## Identifying one of the crystals that contain calcium with a specified minimum direct gap

Of 10 crystals that contain calcium, the one whose minimum direct gap equals 5.24 eV to within 0.20 eV is to be identified. Calculations are done singly, with G0W0@r2SCAN using VASP. Structural relaxation was carried out separately, with r2SCAN, before the present calculations.

The following table gives the known mean atomic mass of each candidate.

```
candidate           mean atomic mass (u)
CaMgC2O6 (R-3)                      18.4
Ca2ZrTiO6 (P4/mmm)                  31.5
CaWS4 (I4_1/a)                      58.7
CaWSe4 (I4_1/a)                     90.0
SrCaZr2O6 (P4/mmm)                  40.6
Ca2ZnO3 (P-3m1)                     32.3
SrCaSn2O6 (P4/mmm)                  46.1
Ca2CdO3 (P-3m1)                     40.1
CaWO4 (I4_1/a)                      48.0
Ca3V2O8 (C2/m)                      26.9
```

The choice is guided by a trend seen in earlier results for crystals that contain calcium: where the mean atomic mass is higher, the minimum direct gap is mostly smaller. The first calculation, for SrCaSn2O6, yielded 3.79 eV. The value lies below the target. The next calculation was for Ca2ZnO3, which has a lower mean atomic mass (32.3 u), and the result was 5.19 eV. This identifies the crystal in question, and no further candidates were examined.